Calculations with LDA in GPAW 26.7.0 are used to find which of 8 crystals of space group P6/mmm has a bulk modulus of 215 GPa. Candidates are taken one by one, and a deviation of up to 10 GPa is accepted. Earlier calculations give the mean nearest-neighbour distance for each candidate, as listed below.

```
candidate  mean nearest-neighbour distance (Å)
TaB2                                     1.981
ScB2                                     2.021
Zr                                       2.916
MgB2                                     1.988
LaCu2                                    2.649
WB2                                      1.945
LaGa2                                    2.726
Li2Zn                                    2.508
```

Earlier results for crystals of space group P6/mmm show that those with a larger mean nearest-neighbour distance mostly have a lower bulk modulus. This guides the choice of the next candidate. For a start, WB2 is taken. Its bulk modulus is 355 GPa. The result is above the target. A crystal with a larger mean nearest-neighbour distance is next, Li2Zn at 2.508 Å, and it gives 38 GPa. Since the value is too low, TaB2 is chosen next for its smaller mean nearest-neighbour distance, 1.981 Å. It gives 333 GPa. The value lies above the target, so the next candidate needs a larger mean nearest-neighbour distance. ScB2, with 2.021 Å, gives 212 GPa. That settles it: this is the crystal that was looked for.